Goal: find among 11 crystals of space group P3m1 one with a minimum direct gap of 4.98 eV within 0.10 eV. Candidates are calculated one after another using TPSS in Quantum ESPRESSO. Geometry relaxation was done separately, using r2SCAN. The mean atomic mass is already known for every candidate:

<table>
<tr><th>candidate</th><th>mean atomic mass (u)</th></tr>
<tr><td>YScAlN3</td><td>34</td></tr>
<tr><td>SiC</td><td>20</td></tr>
<tr><td>Al3P2N</td><td>26</td></tr>
<tr><td>NaAgF2</td><td>42</td></tr>
<tr><td>CaZn2O3</td><td>36</td></tr>
<tr><td>AlB5N6</td><td>14</td></tr>
<tr><td>Cd3HgS4</td><td>83</td></tr>
<tr><td>B2PN</td><td>17</td></tr>
<tr><td>TiSiC2</td><td>25</td></tr>
<tr><td>Zn2CdO3</td><td>49</td></tr>
<tr><td>AuBS2</td><td>68</td></tr>
</table>

Guide for this search: among crystals of space group P3m1, those with a higher mean atomic mass mostly have a smaller minimum direct gap. This comes from earlier results. First: NaAgF2. Result: 1.09 eV. Too low. So the next pick has a lower mean atomic mass. AlB5N6, with 14 u, gives 4.91 eV. This is the crystal the search was for. The search ends.